Target: a lattice parameter a of 4.45 Å for AlInTe3 (P6_3/mmc), within 0.01 Å. Setting: pressure. Method: PBE in GPAW 26.7.0. Calculations are available only at 0, 2, 4 and 6 GPa.

We start at 2 GPa. This gives 4.53 Å. The current result is too high. It is known that pressure usually shortens the lattice parameters. The search therefore moves to 6 GPa, which gives 4.42 Å. A straight line through the last two runs reaches the target at about 4.9 GPa. The nearest available setting is 4 GPa. It gives 4.47 Å. No setting meets the tolerance. The target of 4.45 Å lies between the results for 4 GPa and 6 GPa, two neighbouring settings. The closer one is 4 GPa, with 4.47 Å. A straight line between the two results reaches the target near 4.8 GPa.